Calculations with PBEsol in GPAW 26.7.0 were used to find, among 11 crystals of space group Pmmm that contain boron, one whose density of states near the Fermi level is 0.385 states/eV per atom, within 0.010 states/eV per atom. One candidate was calculated at a time. From earlier calculations, the following values of mean nearest-neighbour distance are available for the candidates:

| candidate | mean nearest-neighbour distance (Å) |
|---|---|
| TaMoB4 | 1.969 |
| Cr3GaB4 | 1.950 |
| VMoB4 | 1.927 |
| ZnSnB4 | 2.036 |
| ZnPbB4 | 2.066 |
| ZnInB4 | 2.020 |
| ZnGeB4 | 1.994 |
| HfMoB4 | 1.980 |
| ZrAlB4 | 1.980 |
| NbMoB4 | 1.971 |
| TiMoB4 | 1.949 |

Among crystals of space group Pmmm that contain boron, earlier results indicate that the density of states near the Fermi level is mostly lower where the mean nearest-neighbour distance is larger. This served as a guide in the search. For ZnPbB4, the first candidate, the density of states near the Fermi level came out as 0.253 states/eV per atom. Too low, so the search moved to a smaller mean nearest-neighbour distance, choosing ZnSnB4 at 2.036 Å. It gave 0.220 states/eV per atom. The rule of thumb did not hold for ZnSnB4: its result lies further from the target. So more than the mean nearest-neighbour distance counts, and further candidates were calculated. To bring the result up, HfMoB4 was taken next, as its mean nearest-neighbour distance of 1.980 Å is smaller. It gave 0.356 states/eV per atom. A linear estimate from the last two results places the target at a mean nearest-neighbour distance of about 1.968 Å. The nearest remaining candidate is TaMoB4, at 1.969 Å, which gave 0.388 states/eV per atom. This agrees with the target of 0.385 states/eV per atom within the tolerance, and the search was concluded with this crystal. In total, four runs were made.